**Finding the pressure at which CuBr (Pa-3) reaches a target volume per atom**

The question is at which pressure the volume per atom of CuBr (Pa-3) reaches 18.8 Å³, within 0.1 Å³. We answer it with PET-OMAD-S calculations in UPET. Only 0, 2, 4 and 6 GPa are possible settings for a run here.

Run one, at 0 GPa: 19.4 Å³.
The value so far is too high. Since pressure lowers the volume per atom, the next setting to try is 4 GPa, and it gives 18.3 Å³.
A linear estimate through the last two runs points to about 2.2 GPa. We run the nearest setting, 2 GPa, and obtain 18.8 Å³.
That lands within the tolerance around the target 18.8 Å³, and we stop.

The table below lists every run described above, in the order they were made.

| pressure (GPa) | volume per atom (Å³) |
|---|---|
| 0 | 19.4 |
| 4 | 18.3 |
| 2 | 18.8 |